Among 9 crystals that contain gallium, find one with a shear modulus of 38.6 GPa (tolerance 2.0 GPa). Calculations: PBE in VASP, one candidate per run. The formation energy of every candidate is already known from previous calculations:

| candidate | structure | formation energy (eV/atom) |
|---|---|---|
| GaInAsN | I2_12_12_1 | 0.0182 |
| GaInBi2O6 | P-6m2 | -1.3869 |
| AlGa2SbAs2 | I-4m2 | -0.3011 |
| Al2Ga3InN6 | P-4m2 | -0.6441 |
| ScAlGa2O6 | R3 | -2.5062 |
| AlGaIn2Sb4 | R3m | -0.1259 |
| LaGa2BiO6 | P4/mmm | -1.9690 |
| ScGaCu2O4 | P-3m1 | -1.8297 |
| Ga2InN3 | Imm2 | -0.2466 |

Earlier results for crystals that contain gallium show that a higher formation energy mostly goes with a lower shear modulus, which guides the choice here.

The first candidate is GaInBi2O6, with a shear modulus of 42.2 GPa.

Since the value is too high, the next candidate is Al2Ga3InN6, whose formation energy is higher (-0.6441 eV/atom). Result: 94.3 GPa.

Al2Ga3InN6 breaks the rule of thumb and moves away from the target. The formation energy isn't everything. Since the value is too high, the next candidate is GaInAsN, whose formation energy is higher (0.0182 eV/atom). Result: 39.4 GPa.

That is the one, so no further candidates need to be checked.